### Screening crystals that contain silver for a chosen volume per atom

The question in this part is which of 12 crystals that contain silver has a volume per atom of 20.8 Å³, within 0.6 Å³, where the volume per atom is calculated for one candidate at a time with PBE+D3(BJ) in CP2K 2026.2. Each candidate is listed below together with its mean atomic mass, which was known in advance.

```
candidate      structure  mean atomic mass (u)
InCu2Ag               Pm                 87.45
AgF2            fluorite                 48.62
NaAgCl2           P4/mmm                 50.44
AgPb4               Ccce                187.33
Li2AgHF2           P-3m1                 26.79
Sr2Ag2PbAs         P-6m2                112.18
LiAgTe      half-Heusler                 80.80
RbAgI2             P-3m1                111.78
AgAsS2              R-3m                 61.73
AgS2N               Imm2                 46.50
AgAuS               Fddd                112.30
AgCl           CsCl type                 71.66
```

The choice of candidates was guided by earlier results for crystals that contain silver, which show that those with a higher mean atomic mass mostly have a larger volume per atom as well.

Starting with AgS2N, the volume per atom comes out as 17.5 Å³. The result is too low, which points to a higher mean atomic mass. The next candidate is therefore AgAsS2, with a mean atomic mass of 61.73 u, and it gives 18.5 Å³. A straight line through the last two results puts the target at a mean atomic mass of about 96.76 u. Of the remaining candidates, InCu2Ag comes closest with 87.45 u, and it gives 15.3 Å³. Against the rule of thumb, InCu2Ag moved the result further from the target, which shows that the mean atomic mass alone does not decide the outcome, and the search goes on. Since the result is too low, I chose a crystal with a higher mean atomic mass next, namely AgAuS (112.30 u), and it gives 20.6 Å³. This is close enough to the target of 20.8 Å³, so this crystal is the one that was sought, found after four runs.